### A survey of crystals of space group Cm that contain selenium for a prescribed mean nearest-neighbour distance

The aim here is to identify, among 8 crystals of space group Cm that contain selenium, a crystal whose mean nearest-neighbour distance equals 2.6814 Å within 0.0100 Å. Candidates are calculated one after another with r2SCAN+rVV10 in VASP. The mean atomic mass of each candidate, already known, is listed in the following table.

```
candidate     mean atomic mass (u)
Bi3SbTe3SeS2                 127.5
Sn2Se3S                       84.4
HgPbSe2                      141.4
Al3SbSeS2                     49.4
Al3PSeS2                      36.4
Al3AsSeS2                     42.7
TiSn2Se2S4                    63.5
Mo4Te7Se                     113.0
```

The choice is guided by a trend in earlier results for crystals of space group Cm that contain selenium: those with a higher mean atomic mass mostly show a larger mean nearest-neighbour distance. The search begins with Al3PSeS2, whose mean nearest-neighbour distance is calculated to be 2.2982 Å. The result lies below the target. A candidate with a higher mean atomic mass is therefore selected, namely Mo4Te7Se, at 113.0 u, and its calculation yields 2.6768 Å. Accordingly, this is the crystal that was looked for, and no further candidates need be examined.